### Tuning the density of YScO3 (P6_3/mmc) through the biaxial strain in the (0001) plane

To find the biaxial strain in the (0001) plane at which YScO3 (P6_3/mmc) attains a density of 4.211 g/cm³, within 0.010 g/cm³, we performed a series of LAK calculations with VASP. Since runs are possible only at -1.5, 0, +1.5 and +3 %, the answer is restricted to these values.

Starting at 0 %, we obtain 4.341 g/cm³.

It is known that stretching a crystal usually lowers its density. As the current result was too high, this pointed to +1.5 % as the next setting, and the run there gave 4.272 g/cm³.

A straight line through the last two results reaches the target at about +2.8 %. The nearest available setting is +3 %, which gives 4.211 g/cm³.

This value lies within the tolerance, so the search was complete after three runs.